**In3Sb3Te8Se (Cm): solving for the biaxial strain in the (001) plane that yields a given volume per atom**

We want to find the biaxial strain in the (001) plane at which In3Sb3Te8Se (Cm) has a volume per atom of 29.872 Å³, give or take 0.020 Å³. The runs use PET-OMat-S+D3(BJ) in UPET 0.3.1. The set of settings that can be run is fixed to -1.6, -0.8, 0, +0.8 and +1.6 %.

Running at 0 % first, we obtain 29.996 Å³. We know that stretching a crystal usually gives it more volume. With the current value too high, the workflow steps to -0.8 % and obtains 29.875 Å³. This is within the tolerance of the target, so the search stops here.